At which biaxial strain in the (0001) plane does the minimum direct gap of Rb6CuAuO2 (P-6m2) come to 0.96 eV? The tolerance is 0.01 eV. To answer this, I ran PBEsol calculations in GPAW 26.7.0. Runs are possible only at the following settings: 0, +1.2, +2.4 and +3.6 %.

At 0 %, the first run gives 1.06 eV. A value above the target at the end of the range leaves only one direction open. The run with +1.2 % comes next and gives 1.02 eV.

The result is closer to the target, but not close enough. I continued in the same direction to +2.4 %. There the result is 0.98 eV. The last change helped, but the target is still not met. The next setting, +3.6 %, goes further in the same direction. It gives 0.95 eV. The result matches 0.96 eV within the tolerance. So the search stops after four runs.